### Locating a wanted minimum direct gap among crystals of three elements

For 12 crystals of three elements I look for a minimum direct gap of 5.754 eV, allowing 0.200 eV. The minimum direct gap is calculated in the unnamed code with B3LYP, one candidate after another. The structures used here had been relaxed beforehand with r2SCAN, not with the method of the calculations themselves.

I list the candidates with their mean atomic mass, which is known in advance.

\begin{tabular}{lrr}
\hline
candidate & structure & mean atomic mass (u) \\
\hline
BaWS4 & I4\_1/a & 75 \\
BaZnF4 & Cmc2\_1 & 46 \\
HfSi3O8 & C2/m & 33 \\
AgGaS2 & P3m1 & 60 \\
MgZn4O5 & I4/mmm & 37 \\
GaAgO2 & P3m1 & 52 \\
In3AsP2 & P3m1 & 80 \\
Sn2Sb2O7 & Fd-3m & 54 \\
TiSi3O8 & C2/m & 22 \\
BaWSe4 & I4\_1/a & 106 \\
TiSi3O8 & P-4m2 & 22 \\
MoPbO4 & I4\_1/a & 61 \\
\hline
\end{tabular}

In earlier results for crystals of three elements, crystals with a higher mean atomic mass mostly had a smaller minimum direct gap. I rely on this when picking the next candidate.

I start with In3AsP2 and obtain 1.132 eV.

To bring the value up I take TiSi3O8 (P-4m2), whose mean atomic mass of 22 u is lower. It yields 6.330 eV.

Drawing a straight line through the two latest results, I expect the target at a mean atomic mass of roughly 28 u. Among those left, HfSi3O8, at 33 u, is nearest, and I obtain 5.646 eV.

The search is complete after three runs, since this is the crystal sought.